For Li (bcc), we look for the share of Li replaced by Mg that brings the bulk modulus to 14.2 GPa, within 0.9 GPa. Each setting is calculated with PBEsol, using VASP 6.6.1. Only the following settings can be run: 0, 25, 50 and 75 %.

We start at 25 % and obtain 19.3 GPa. This is too high, and one run does not show which way to go, so a second run is made at 50 %. It gives 26.6 GPa.

The linear estimate from the last two runs is about 8 %. The nearest setting that can be used is 0 %. It gives 13.9 GPa. The result falls within the tolerance. No further runs are needed.

The runs made so far are gathered in the following table, in order.

```
share replaced (%)  bulk modulus (GPa)
25                                19.3
50                                26.6
0                                 13.9
```